I wanted to know at which biaxial strain in the (001) plane the minimum direct gap of BaSr2Sn3O9 (P4/mmm) would come to 1.92 eV, within 0.05 eV. This was worked out with PBE calculations in SIESTA. All crystals had first been relaxed with PBEsol, and these structures were then used for the calculations. Runs were possible only at the settings -3, -1.5, 0, +1.5 and +3 %, so the calculations were limited to these values.

The first run, at -3 %, gave 2.19 eV. With the first result too high at the outermost setting, only one direction was left to search. I then ran 0 %, and it gave 1.64 eV.

From a straight line through the two most recent runs, the target lay at about -1.5 %. The next run was made at -1.5 %, the nearest available setting, and gave 1.91 eV. The result was within the tolerance, and the search ended here after three runs.